At which biaxial strain in the (001) plane does the in-plane stress of GeO2 (Cc) come to 0.58 GPa, within 0.09 GPa? This is determined here by calculations with PET-OMAD-S, carried out in UPET. Only the settings -1.5, -0.75, +0.75 and +1.5 % were available for the runs.

A first calculation at +0.75 % returns 0.39 GPa. At this point the result is too low. It is known that more stretching needs more tensile stress. This points the search toward +1.5 %, where the value is 0.84 GPa. Both neighbouring settings, +0.75 % and +1.5 %, miss the tolerance, although the target of 0.58 GPa lies between their results. The search therefore reports +0.75 % as the closest, with 0.39 GPa. Interpolating linearly between the two results gives an estimate of about +1.07 %.